The search covers 10 tin-doped crystals that contain nitrogen, with a target maximum gap near the Fermi level of 1.580 eV and a tolerance of 0.200 eV. Calculations are made with r2SCAN+rVV10 in the unnamed plane-wave code, one candidate at a time.

From previous calculations, the distance to the site's neighbours is available for each candidate. These values are given below.

| candidate | crystal structure | defect | mean distance to neighbours (Å) |
|---|---|---|---|
| ZnSiN2 | Pna2_1 | Sn-doped, cell of 32 atoms | 2.0113 |
| SiN2 | Pa-3 | Sn-doped, cell of 48 atoms | 2.0699 |
| Al2In3N5 | R3m | Sn-doped, cell of 40 atoms | 2.0725 |
| Si3N4 | P31c | Sn-doped, cell of 28 atoms | 1.9746 |
| YScInN3 | Imm2 | Sn-doped, cell of 54 atoms | 2.2880 |
| Ga6P5N | Cm | Sn-doped, cell of 36 atoms | 2.2571 |
| ScAlN2 | P-3m1 | Sn-doped, cell of 48 atoms | 2.1861 |
| GaInN2 | P-4m2 | Sn-doped, −0.5% biaxial strain in the (001) plane, cell of 32 atoms | 2.0802 |
| AlGa2In3N6 | P3m1 | Sn-doped, cell of 36 atoms | 2.0981 |
| ScAl2In3N6 | P31m | Sn-doped, cell of 36 atoms | 2.0717 |

Among tin-doped crystals that contain nitrogen, a larger distance to the site's neighbours has mostly been found together with a smaller maximum gap near the Fermi level in earlier calculations, and the search is guided accordingly.

1. For Sn-doped SiN2, the first candidate, the maximum gap near the Fermi level comes out as 5.259 eV.
2. Since the value is too high, Sn-doped YScInN3 is calculated next for its larger distance to the site's neighbours of 2.2880 Å. The result is 1.619 eV.

With two runs made in total, this crystal is identified as the one sought.